Which of 10 bismuth-doped crystals has a change in volume per atom of 1.461 %, within 0.200 %? We calculate the change in volume per atom of one candidate at a time with PBE in Quantum ESPRESSO.

Earlier work has calculated the distance to the site's neighbours for all candidates. The table lists them.

```
candidate	crystal structure	defect	mean distance to neighbours (Å)
PbTe	rock salt	Bi-doped, cell of 32 atoms	3.2360
HfVO4	Pmn2_1	Bi-doped, cell of 24 atoms	2.3227
MgHfAl2O6	Imm2	Bi-doped, cell of 40 atoms	2.4776
In2Pt	antifluorite	Bi-doped, cell of 24 atoms	2.8625
TiSiC2	R3m	Bi-doped, cell of 28 atoms	2.2474
MgAgSb	P4/nmm	Bi-doped, cell of 24 atoms	3.1152
Rb2TeS	P3	Bi-doped, cell of 36 atoms	2.5677
SnPb2O4	P4_2/mbc	Bi-doped, cell of 28 atoms	2.2666
NiO	R-3m	Bi-doped, −3% biaxial strain in the (0001) plane, cell of 28 atoms	2.3249
Mo3Si	Pm-3n	Bi-doped, cell of 32 atoms	2.8589
```

In earlier results for bismuth-doped crystals, candidates whose distance to the site's neighbours is larger mostly have a change in volume per atom that is smaller. This guides which one the search tries.

1. First up is Bi-doped MgAgSb, yielding 0.774 %.
2. The result falls short. The next candidate, Bi-doped In2Pt, has a smaller distance to the site's neighbours of 2.8625 Å and yields 1.520 %.

This is the crystal the search is after, found after two runs.